This report covers a search among 14 crystals of three elements for a minimum direct gap of 2.44 eV within 0.10 eV. Each candidate is calculated separately with PBE in CP2K.

For each candidate, the mean nearest-neighbour distance from earlier calculations is as follows.

```
candidate         structure  mean nearest-neighbour distance (Å)
ZrTiS4               P2_1/m                               2.4954
HfNiPb         half-Heusler                               2.7045
ZrPbSe3                P4mm                               2.6621
K4SnO4                  P-1                               2.3178
ScGaO3                  R3m                               2.0482
HgHF           half-Heusler                               2.3966
LaAlO3               I4/mcm                               2.0466
TiRuTe         half-Heusler                               2.6706
PtSnS                 P2_13                               2.5376
InBN2                  P3m1                               1.7208
KTaO3      cubic perovskite                               2.1673
Al3InN4              P4/mmm                               2.0102
LuYO3                  R-3c                               2.1749
Si3SO8                   C2                               1.6100
```

Earlier results for crystals of three elements show that those with a larger mean nearest-neighbour distance mostly have a smaller minimum direct gap. This guides the choice of candidates. Si3SO8 is calculated first and gives 4.42 eV. The result is too high. KTaO3, with a larger mean nearest-neighbour distance (2.1673 Å), follows and gives 2.91 eV. By a linear estimate the target corresponds to a mean nearest-neighbour distance of about 2.3408 Å. The nearest remaining candidate, K4SnO4 (2.3178 Å), gives 2.40 eV. This crystal meets the target, and no further candidates need to be checked.